Finding the share of Se replaced by P that gives LaSe (rock salt) the density I want

To find the share of Se replaced by P at which LaSe (rock salt) has a density of 6.627 g/cm³ (within 0.070 g/cm³), I ran a series of PBEsol calculations with Quantum ESPRESSO 7.5. The choice is restricted to 0, 25, 50, 75 and 100 %, since those are the only settings at which runs can be made.

The search begins at 50 %, which gives 5.977 g/cm³. This falls short of the target, but one point alone does not tell the direction, so the next run is at 75 %. It gives 5.636 g/cm³.

A linear estimate from the last two results points to roughly 2 %. Running at 0 %, the nearest setting to that, gives 6.634 g/cm³. This is close enough to the target of 6.627 g/cm³, and the search ends after three runs.